The task is to find one of 10 crystals of space group P3m1 whose effective hole mass is 2.6 mₑ, within 0.1 mₑ. The effective hole mass is obtained from calculations with PBE in VASP 6.6.1, made for a single candidate at a time. As a starting point, the following table lists the band gap for each candidate, as known from earlier calculations.

| candidate | band gap (eV) |
|---|---|
| MgSnTeSe | 0.345 |
| Sc2Ga3InN6 | 0.659 |
| La2LuAlO6 | 2.470 |
| ZnPb2Te2S | 0.933 |
| Zn3CdTe4 | 0.755 |
| Mg5Zn3SeS7 | 1.957 |
| Zn5SnSe3S3 | 0.558 |
| Mg3Zn2CdTe6 | 1.069 |
| YScN2 | 1.359 |
| Cd3Pb3Te4Se2 | 0.597 |

Earlier results for crystals of space group P3m1 show that those with a larger band gap mostly have a larger effective hole mass as well, and this guides the choice among the candidates.

1. Taking Mg3Zn2CdTe6 as the first candidate, we obtain an effective hole mass of 0.3 mₑ.
2. As the last result is too low, we move to La2LuAlO6, whose band gap is larger at 2.470 eV, and obtain 2.5 mₑ.

This meets the target 2.6 mₑ within the tolerance, and the search among the crystals concludes after two runs.